Screening of crystals of space group Fmm2 for a target longitudinal speed of sound

To identify a crystal with a longitudinal speed of sound of 4.0 km/s (tolerance 0.1 km/s) among 13 crystals of space group Fmm2, r2SCAN calculations were run in the unnamed plane-wave code for one candidate at a time.

For each candidate, the mean nearest-neighbour distance was already available from earlier calculations and is listed here.

```
candidate	mean nearest-neighbour distance (Å)
Ga2Ag2TeSe3	2.515
Sc2Ag2TeSe3	2.626
Si9Ge2Sn	2.381
BaCuGe3	2.709
In2Ag2TeSe3	2.650
Si9GeSn2	2.400
Al2Ga2AsP3	2.377
Al2Ga2As3P	2.407
Si3Sn	2.420
ZnCu2SnSe2S2	2.352
ZnCd3Te2Se2	2.600
Si3Ge	2.364
AlGaIn2As2P2	2.457
```

Candidates were selected using the trend found earlier for crystals of space group Fmm2: a larger mean nearest-neighbour distance mostly came with a lower longitudinal speed of sound.

1. The search began with Si3Sn, which gave 6.1 km/s.
2. Since the value exceeded the target, the next candidate had a larger mean nearest-neighbour distance. This was Sc2Ag2TeSe3 (2.626 Å), which gave 3.5 km/s.
3. Fitting a straight line to the last two points gave a mean nearest-neighbour distance of roughly 2.586 Å for the target. The candidate nearest to this, ZnCd3Te2Se2 (2.600 Å), gave 3.5 km/s.
4. Since the value fell short of the target, the next candidate had a smaller mean nearest-neighbour distance. This was Ga2Ag2TeSe3 (2.515 Å), which gave 3.7 km/s.
5. The next candidate, AlGaIn2As2P2, was chosen for its smaller mean nearest-neighbour distance of 2.457 Å, because the previous value was too low. It gave 5.2 km/s.

No further candidate was calculated. Taken together, the results and the search rule indicated mean nearest-neighbour distance between 2.457 Å and 2.515 Å for the wanted crystal, yet no untried candidate had a value there. Of all the results, that of Ga2Ag2TeSe3 came closest, with 3.7 km/s.